## Tuning the volume per atom of AlGaInSb3 (Cm) by strain along [001] under uniaxial stress

Which strain along [001] under uniaxial stress brings the volume per atom of AlGaInSb3 (Cm) to 30.779 Å³, within 0.030 Å³? PBEsol calculations in the unnamed code are made at several settings to find out. Runs are available only at -3, -1.5, 0, +1.5 and +3 %.

A first calculation at -3 % yields 30.334 Å³.

It is known that stretching a crystal usually gives it more volume. The value so far being too low, 0 % was chosen next and gave 30.629 Å³.

A straight line through the last two runs reaches the target at about +1.5 %. The nearest available setting, +1.5 %, gives 30.785 Å³.

The target of 30.779 Å³ is met within the tolerance, and the search is complete.

The following table gives every run described above, in order of execution.

```json
[
  {"strain (%)": -3, "volume per atom (Å³)": 30.334},
  {"strain (%)": 0, "volume per atom (Å³)": 30.629},
  {"strain (%)": 1.5, "volume per atom (Å³)": 30.785}
]
```